Screening crystals with the antifluorite structure for a target density

Which of 13 crystals with the antifluorite structure has a density of 4.460 g/cm³, within 0.400 g/cm³? To find out, we calculate the density of one candidate after another with PBEsol in Quantum ESPRESSO. Each candidate's mean atomic mass, which is known beforehand, is given below.

| candidate | mean atomic mass (u) |
|---|---|
| Ag2S | 83 |
| K2O | 31 |
| Ti2Co | 52 |
| Rb2O | 62 |
| Al2Co | 38 |
| Ga2Pd | 82 |
| Cd2Au | 141 |
| Ga2Hg | 113 |
| Ta2Ni | 140 |
| Pt2P | 140 |
| Sr2Si | 68 |
| Ru2P | 78 |
| In2Pb | 146 |

The choice of candidates is guided by earlier results for crystals with the antifluorite structure, in which a higher mean atomic mass mostly came with a higher density. We start with Ag2S, which gives 7.283 g/cm³. Since the value is too high, the next candidate is Ti2Co, with a lower mean atomic mass of 52 u. Its result is 5.482 g/cm³. From a linear estimate through the last two results, the target lies near a mean atomic mass of 34 u. The closest remaining candidate is K2O, at 31 u, which gives 2.486 g/cm³. A straight line through the last two results places the target at a mean atomic mass of about 45 u. The closest remaining candidate is Al2Co (38 u), which gives 4.268 g/cm³. This crystal is the one sought, and the search ends with four runs in total.